Matching a wanted maximum instantaneous d-shell moment among crystals of space group P4_2/mnm

The task: find among 12 crystals of space group P4_2/mnm one whose maximum instantaneous d-shell moment is 1.70 μB, within 0.04 μB. I worked through the candidates one at a time with PBEsol+DMFT in w2dynamics. All structures were first relaxed with r2SCAN, and the calculations start from those. DMFT describes the paramagnet at 600 K.

Earlier calculations already give the maximum lasting d-shell moment of each candidate, and I have collected them in the table below.

```
candidate  max. lasting moment of a d shell (μB)
Ta2PdO6                                      1.6
V2WO6                                        1.9
TiS2                                         0.0
TiSe2                                        0.1
Rh2WO6                                       0.0
V8N                                          0.2
Ta2NiO6                                      1.9
MoO2                                         1.6
NbNi4P2                                      0.1
In3Fe                                        0.4
VO2                                          0.7
Ta2CuO6                                      0.9
```

Earlier results offer a useful hint for crystals of space group P4_2/mnm. Those with a larger maximum lasting d-shell moment mostly also have a larger maximum instantaneous d-shell moment, so I chose with that in mind. The first candidate is TiS2, and its maximum instantaneous d-shell moment comes out as 1.46 μB. Since the value is too low, I chose VO2, with a maximum lasting d-shell moment of 0.7 μB, which is larger. The result is 1.57 μB. Falling short of the target, I turned to a crystal with a larger maximum lasting d-shell moment, Ta2PdO6 at 1.6 μB. It gives 1.72 μB. This is the crystal I was looking for, and the search ends after three runs.